For HfSiC2 (P6_3mc), the biaxial strain in the (0001) plane is sought at which the band gap equals 1.031 eV within a tolerance of 0.007 eV. The calculations are done with PBE in GPAW. Runs are possible at -0.8, 0, +0.8 and +1.6 %, and at no intermediate or other setting.

The initial calculation at 0 % yields 1.051 eV.

The value is too high, but the direction in which to move is not yet known. A second run is therefore made at +1.6 %, giving 1.123 eV.

A straight line through the last two runs reaches the target at about −0.44 %. The nearest available setting is −0.8 %, which gives 1.015 eV.

Since −0.8 % and 0 % are adjacent settings whose results enclose the target of 1.031 eV, and neither lies within the tolerance, no suitable setting exists. The best available is −0.8 %, giving 1.015 eV. A linear estimate between the two results puts the target at about −0.44 %.